This search finds the share of Ga replaced by Al that brings the lattice parameter a of Ga4SbAs2P (Cm) to 13.4873 Å, with a tolerance of 0.0300 Å. All runs were done with GFN1-xTB in tblite. For this question, the choice is limited to 0, 25, 50 and 75 %, since those are the only settings at which runs are possible.

The first run, at 0 %, gives 13.6608 Å. Starting from an extreme setting, the first result was too high. Settings on that side are exhausted by definition, so we move inward to 25 %. The result there is 13.5530 Å. Drawing a straight line through the last two results, the target falls at about 40 %. The nearest setting we can use is 50 %. It gives 13.4087 Å. No setting meets the tolerance. The target of 13.4873 Å lies between the results for 25 % and 50 %, which are neighbours among the available settings, but neither is close enough. The closest is 25 %, at 13.5530 Å. A straight line between the two results reaches the target at about 36 %.